# Screening crystals that contain zirconium for a chosen maximum zone-centre phonon frequency without LO shift

Here the question was which of 12 crystals that contain zirconium reaches a maximum zone-centre phonon frequency without LO shift of 235 cm⁻¹, to within 20 cm⁻¹. The candidates were done one after another with PBEsol in VASP.

Here is the mean nearest-neighbour distance of each candidate, taken from earlier calculations:

```
candidate              mean nearest-neighbour distance (Å)
ZrTi2C3 (I4/mmm)                                      2.14
SrZrSeO2 (P4/mmm)                                     2.38
Zr2Ni (I4/mcm)                                        2.68
PbZrO3 (P4mm)                                         2.13
ZrAlC2 (R-3m)                                         2.23
ZrSn3O6 (P4/mmm)                                      2.20
ZrHfTi2S8 (C222)                                      2.42
ZrIn (CsCl type)                                      3.04
ZrTiPb2O6 (I4mm)                                      2.05
Zr3Au (Pm-3n)                                         2.81
ZrPtGe (half-Heusler)                                 2.66
ZrO2 (P4_2/mnm)                                       2.10
```

Among crystals that contain zirconium, a larger mean nearest-neighbour distance has mostly gone with a lower maximum zone-centre phonon frequency without LO shift in earlier results. I used that to guide the choice.

The first candidate is ZrO2, and its maximum zone-centre phonon frequency without LO shift comes out at 769 cm⁻¹.

The value is too high. Going to a larger mean nearest-neighbour distance leads to Zr3Au at 2.81 Å, which gives 242 cm⁻¹.

This crystal is the answer, since its result is within the tolerance of the target.